My aim in this section is to find the biaxial strain in the (100) plane at which Ge2SnN4 (P2_1/m) attains a mean nearest-neighbour distance of 1.8681 Å, to within 0.0006 Å. The calculations were done with MACE-MPA-0, using MACE. The available data are limited to the settings -1.5, -1, -0.5 and 0 %.

The first run, at -1 %, gives 1.8691 Å. The value so far is too high. Since stretching a crystal usually moves its atoms apart, I move to -1.5 %, which gives 1.8662 Å. Between -1.5 % and -1 %, which are adjacent among the available settings, the result passes through 1.8681 Å, but neither setting gives a value within the tolerance. I therefore report -1 % as the closest, with 1.8691 Å. Linear interpolation places the target at about -1.17 %.